**A target defect formation energy among magnesium vacancies in crystals that contain sulfur**

The task is to find, among 11 magnesium vacancies in crystals that contain sulfur, a crystal whose defect formation energy is 4.23 eV to within 0.10 eV. Candidates are computed one by one with PBE in VASP. Earlier calculations give the following values of maximum shift of a host atom for the candidates.

```
candidate    crystal structure                                                                                 defect  max. shift of a host atom (Å)
MgZn3Se2S2                P3m1                                                           Mg vacancy, cell of 31 atoms                          0.179
Mg8SeS7                   P3m1                                             Mg vacancy (site 7 of 8), cell of 47 atoms                          0.143
MgSn2Se2S                P-3m1                                                           Mg vacancy, cell of 23 atoms                          0.286
Mg2SeS                   P-4m2                                                           Mg vacancy, cell of 31 atoms                          0.142
Mg3TeSeS                  P3m1                                   Mg vacancy (next to 1 Se and 3 Te), cell of 53 atoms                          0.363
Mg3Cd3SeS5                P3m1                                    Mg vacancy (next to 1 S and 3 Se), cell of 35 atoms                          0.079
Mg2Cd4Se3S3              P-3m1                                                           Mg vacancy, cell of 35 atoms                          0.233
Mg4Te3S                  P-4m2  Mg vacancy (next to 4 Te), +0.75% biaxial strain in the (001) plane, cell of 31 atoms                          0.874
Mg2Hg3Te4S                  Cm                                            Mg vacancy (next to 4 Te), cell of 29 atoms                          0.364
MgPb2SeS2                 Immm                                                           Mg vacancy, cell of 29 atoms                          0.320
MgCdS2                    P3m1                                                           Mg vacancy, cell of 35 atoms                          0.149
```

The choice is guided by what earlier results show for magnesium vacancies in crystals that contain sulfur, namely that a larger maximum shift of a host atom mostly comes with a lower defect formation energy. We start with the Mg vacancy in Mg4Te3S, whose defect formation energy comes out as 3.28 eV. To bring the value up, we pick the Mg vacancy in Mg2Hg3Te4S, whose maximum shift of a host atom of 0.364 Å is smaller. This yields 3.10 eV. This is a step in the wrong direction: the Mg vacancy in Mg2Hg3Te4S departs from the target despite the rule of thumb. So the maximum shift of a host atom does not decide everything, and we carry on. To bring the value up, we pick the Mg vacancy in MgZn3Se2S2, whose maximum shift of a host atom of 0.179 Å is smaller. This yields 4.30 eV. So this crystal is the answer, matching 4.23 eV closely enough.